We search 10 crystals that contain hydrogen for a crystal whose volume per atom is 25.5 Å³ to within 0.8 Å³. Each candidate is calculated separately with PBE, using the unnamed plane-wave code. For all candidates, the mean atomic mass is known in advance:

| candidate | structure | mean atomic mass (u) |
|---|---|---|
| In8H | P2/m | 102.2 |
| MgH | Cmmm | 12.7 |
| AlGeSbH2 | R3m | 44.7 |
| BeH2 | P2_1 | 3.7 |
| Ga2H3 | Fm-3m | 28.5 |
| Rb2H3 | P-3m1 | 34.8 |
| OsH6 | P4/mmm | 28.0 |
| MgH2 | cubic Laves | 8.8 |
| MgH2 | P4/mmm | 8.8 |
| TaH4 | I4/m | 37.0 |

For crystals that contain hydrogen, earlier results suggest that the volume per atom is mostly larger where the mean atomic mass is higher. We use this as a guide. BeH2 is the first candidate. Its result is 8.7 Å³. The result is too low. Going to a higher mean atomic mass leads us to AlGeSbH2 (mean atomic mass 44.7 u), with a result of 16.0 Å³. From a straight line through the two most recent results, the target corresponds to a mean atomic mass of about 98.1 u. The closest remaining crystal is In8H (102.2 u), with a result of 25.6 Å³. This crystal therefore meets the target of 25.5 Å³, and the search is complete.